Using UPET with PET-OMAD-S+D3(BJ), we change the biaxial strain in the (0001) plane for NaLiTaNbO6 (R3) until its volume per atom lies within 0.02 Å³ of 10.84 Å³. The available settings are -2.4, -1.6, -0.8 and 0 %, and no others.

We start at -2.4 % and obtain 10.72 Å³. So far the result is too low, and stretching a crystal usually gives it more volume. The search therefore moves to -0.8 % and obtains 10.94 Å³.

A linear estimate based on the last two runs gives about -1.53 %. The closest setting available is -1.6 %, with 10.83 Å³. The result is close enough to 10.84 Å³, and the search ends here.